## Searching among crystals of space group Pm for a chosen density

Which of 12 crystals of space group Pm reaches a density of 5.085 g/cm³, within 0.100 g/cm³? We compute candidates one by one using r2SCAN in the unnamed code.

We already have the mean atomic mass of each candidate, listed here:

| candidate | mean atomic mass (u) |
|---|---|
| Ga3AlN4 | 36.52 |
| Si5CN8 | 18.89 |
| Ge2SiN4 | 32.77 |
| Ga4As3P | 66.83 |
| Ga4AsN3 | 49.48 |
| La3GaN4 | 67.81 |
| Y3AlN4 | 43.72 |
| Ge5CN8 | 34.80 |
| La3AlN4 | 62.47 |
| Si7C | 26.08 |
| Al | 26.98 |
| Al4SbN3 | 33.96 |

Within crystals of space group Pm, earlier results show that a higher mean atomic mass mostly means a higher density. The search relies on this rule for these crystals only.

1. Si7C goes first, with a density of 2.499 g/cm³.
2. That is too low, so we move to a crystal with a higher mean atomic mass: La3AlN4, at 62.47 u. It gives 5.582 g/cm³.
3. We need a lower value and turn to Ga4AsN3, with a lower mean atomic mass of 49.48 u. It returns 5.959 g/cm³.
4. Against expectation, Ga4AsN3 takes us further from the target. Clearly the mean atomic mass is not the only factor. We carry on. Since the value is too high, we try Ga3AlN4, which has a lower mean atomic mass (36.52 u). Result: 5.449 g/cm³.
5. From the last two results, a straight line places the target at a mean atomic mass of about 27.27 u. Al, with 26.98 u, lies closest and yields 2.805 g/cm³.
6. The linear estimate from the last two results points to a mean atomic mass near 35.21 u. The closest remaining candidate is Ge5CN8, at 34.80 u. Result: 5.130 g/cm³.

This crystal fits 5.085 g/cm³, so the search closes after six runs.